The target is a volume per atom of 25.39 Å³ for CuSbSe2 (Pnma), with a tolerance of 0.08 Å³. The setting varied is biaxial strain in the (010) plane. Each run is a PBE calculation in VASP. The settings that can be computed are -2.4, -1.2, 0, +1.2 and +2.4 %.

The first calculation is done at 0 %. It gives 24.57 Å³.
A value that is too low calls for a change of setting. It is known that stretching a crystal usually gives it more volume. This points to +1.2 %. With +1.2 %, the value is 24.98 Å³.
The next setting comes from a straight line through the last two runs, which gives about +2.4 %. The nearest available choice is +2.4 %. The run there gives 25.42 Å³.
The result meets the target within the tolerance. No further runs are needed.